**Selecting from crystals of space group R-3m by their mean nearest-neighbour distances**

The search concerns 12 crystals of space group R-3m, and the goal is a mean nearest-neighbour distance of 3.22 Å, within 0.06 Å. With HSE06 in the unnamed plane-wave code, the candidates are calculated one at a time.

Each candidate's mean atomic mass is known beforehand and appears in the table below.

| candidate | mean atomic mass (u) |
|---|---|
| CaZrN2 | 40 |
| V2AlC | 35 |
| AlGaCu2O4 | 36 |
| ZnCN2 | 26 |
| Y3N2 | 59 |
| SnPb6Te7 | 161 |
| HgCN2 | 60 |
| LiScO2 | 21 |
| InAgO2 | 64 |
| CdCN2 | 38 |
| CsIBr2 | 105 |
| Hf2AlC | 99 |

Within crystals of space group R-3m, earlier results show the mean nearest-neighbour distance mostly rising as the mean atomic mass does, so that a higher mean atomic mass points to a larger mean nearest-neighbour distance. This guides the selection. The first candidate is InAgO2, whose mean nearest-neighbour distance comes out at 2.11 Å. This is too low, so a crystal with a higher mean atomic mass comes next: SnPb6Te7, with 161 u. It gives 3.24 Å. The crystal sought is therefore this one, found within the tolerance of the target after two runs.